Locating a chosen formation energy among crystals of space group Imma

Among 11 crystals of space group Imma, we look for one whose formation energy comes to -2.61 eV/atom, allowing 0.09 eV/atom. The formation energy is obtained with PBEsol in Quantum ESPRESSO 7.5, candidate by candidate.

As a guide, the known mean atomic mass of each candidate is collected in the table that follows.

```
candidate  mean atomic mass (u)
PbSnS2                       98
AlGaTe3                      96
Fe2PS5                       38
NbCrN2                       43
CdPbTe2                     144
AlGaS3                       39
K2Li2SeS                     34
AlGaSe3                      67
LiTiCrO4                     24
BaGe5                        83
AlGaO3                       29
```

Within crystals of space group Imma, earlier results show the formation energy mostly rising as the mean atomic mass does, so that a higher mean atomic mass points to a higher formation energy. This guides the selection.

Calculated first, AlGaS3 has a formation energy of -0.72 eV/atom.

The result lies above the target. The next candidate therefore has a lower mean atomic mass, namely LiTiCrO4 at 24 u, and gives -2.58 eV/atom.

That matches the target of -2.61 eV/atom within the tolerance, so this is the crystal that was looked for.